Problem: which of 11 crystals that contain aluminium has a formation energy of −0.722 eV/atom within 0.050 eV/atom? The formation energy is calculated one candidate at a time with PET-OMAD-S in UPET.

The following table gives the known mean atomic mass of all candidates.

```
candidate,structure,mean atomic mass (u)
AlGaIn4As6,Cm,83.8
AlGa4As5,R3m,68.0
AlTlAsP,P3m1,84.3
AlCu,WC type,45.3
Al3GaIn4N8,P3m1,45.1
AlHgBiTe4,I-4,135.3
AlGa2InS6,Cm,47.4
Sc3AlGa2N6,C2/m,32.1
AlIn4Sb3As2,R3m,100.1
Y2Sc4AlN7,C2/m,34.5
Al2B4P3N3,Cm,19.3
```

Earlier results for crystals that contain aluminium show that those with a higher mean atomic mass mostly have a higher formation energy. This guides the choice of the next candidate. AlGaIn4As6 is calculated first. Its formation energy is −0.248 eV/atom. The result exceeds the target. The next candidate has a lower mean atomic mass: AlGa2InS6 (47.4 u), giving −0.745 eV/atom. This is the crystal sought. The search is complete after two runs.